We look for a crystal with a band gap of 3.93 eV, give or take 0.07 eV, among 10 crystals that contain indium. The band gap is computed for one candidate after another, with RPBE in GPAW 26.7.0. All calculations start from structures relaxed with PBE. Below is the mean atomic mass for all candidates, known before the search starts.

| candidate | mean atomic mass (u) |
|---|---|
| In3Cu4Sn (Pmm2) | 89.67 |
| GaInO3 (R3c) | 46.51 |
| YScGaInN4 (Pmm2) | 46.80 |
| InAgBi2 (Immm) | 160.16 |
| ScTaInC (P-6m2) | 88.18 |
| YScInN3 (P-3m1) | 48.45 |
| LiInS2 (R3m) | 46.47 |
| AlGaInSb3 (P3m1) | 96.13 |
| Al3Ga2In3N8 (P3m1) | 42.31 |
| Sc3InO6 (R3) | 34.57 |

For crystals that contain indium, earlier calculations suggest that the mean atomic mass and the band gap tend to move in opposite directions: a higher mean atomic mass mostly means a smaller band gap. That guides which candidate to try.

First up is Al3Ga2In3N8, with a band gap of 0.57 eV. Too low a value calls for a lower mean atomic mass. The candidate Sc3InO6, with 34.57 u, is calculated next and gives 3.96 eV. That fits the target of 3.93 eV, so this crystal is the answer.